Which of 8 crystals that contain selenium has a mean nearest-neighbour distance of 3.063 Å, within 0.020 Å? The mean nearest-neighbour distance is calculated with LDA+SOC in VASP, one candidate at a time.

The candidates and their known mean atomic masses are:

| candidate | structure | mean atomic mass (u) |
|---|---|---|
| SrSe | rock salt | 83.3 |
| MgSe | rock salt | 51.6 |
| MgBeSe2 | P3m1 | 47.8 |
| CaSe | rock salt | 59.5 |
| MgCdSe2 | P3m1 | 73.7 |
| BaSe | rock salt | 108.2 |
| SnSe | rock salt | 98.8 |
| Li2Se | antifluorite | 31.0 |

Earlier results for crystals that contain selenium show that those with a higher mean atomic mass mostly have a larger mean nearest-neighbour distance. This trend guided the choice of candidates. MgSe comes first and gives a mean nearest-neighbour distance of 2.699 Å. Since the value is below the target, SrSe is chosen for its higher mean atomic mass of 83.3 u. Its result is 3.067 Å. This crystal meets the target of 3.063 Å, so the search stops here.